### Finding the strain along [1-100] under uniaxial stress that gives Zr6FeTe2 (P-62m) a chosen transverse strain

Using UPET 0.3.1 with PET-OMat-S, we search for the strain along [1-100] under uniaxial stress at which Zr6FeTe2 (P-62m) reaches a transverse strain of -0.459 %, within 0.100 %. Calculations are available only at the following settings: -3, -1.5, +1.5 and +3 %.

The first run, at -3 %, gives 1.132 %.

The value so far is too high. Since a crystal that is stretched in one direction usually shrinks across it, the next setting should lie on the side this indicates, so we try -1.5 %. It gives 0.553 %.

A linear estimate from the last two runs puts the target at about +1.1 %. The nearest setting we can use is +1.5 %, and it gives -0.463 %.

This is within the tolerance of the target, so the search ends here.